### Share of O replaced by S required for a target lattice parameter a in TiO2 (rutile)

For TiO2 (rutile), the share of O replaced by S giving a lattice parameter a of 5.3558 Å, within 0.0400 Å, is located through PBEsol calculations in Quantum ESPRESSO 7.5. The answer must come from runs at 0, 25, 50, 75 and 100 %, since these are the only settings that can be computed.

Starting at 25 % gives 4.9340 Å. This is too low, and one run does not show which direction raises it. A second run at 50 % gives 5.3721 Å. With this result inside the tolerance, the search ends. It took two runs. Between the runs, interpolation gives about 49.1 % for exactly 5.3558 Å.